We want to find, among 12 crystals that contain potassium, one whose bulk modulus is 9.76 GPa to within 2.00 GPa. Each candidate is calculated in turn with PBEsol in VASP.

The following table gives the mean nearest-neighbour distance of the candidates, as found in earlier calculations.

```
candidate	mean nearest-neighbour distance (Å)
K2NaInF6 (Fm-3m)	2.280
K3Cu3P2 (R-3m)	2.652
Rb3KCl4 (Pm-3m)	3.240
KYF4 (R-3m)	2.287
KGaIn2 (F-43m)	3.219
KYSn2O6 (P4/mmm)	2.169
KNbS3 (R3m)	2.498
Rb3KF4 (Pm-3m)	2.773
KZnSb (P6_3/mmc)	2.960
Rb3KBr4 (Pm-3m)	3.392
Cs3KI4 (Pm-3m)	3.765
RbKWCl6 (F-43m)	2.602
```

In earlier results for crystals that contain potassium, the mean nearest-neighbour distance and the bulk modulus mostly move in opposite directions, those with a larger mean nearest-neighbour distance having a lower bulk modulus. We follow this trend in choosing. The first candidate is Rb3KBr4, and its bulk modulus comes out as 14.30 GPa. The result is too high. Following the rule of thumb, we pick Cs3KI4, which has a larger mean nearest-neighbour distance of 3.765 Å, and obtain 10.44 GPa. It matches the target of 9.76 GPa, and the search stops with this crystal.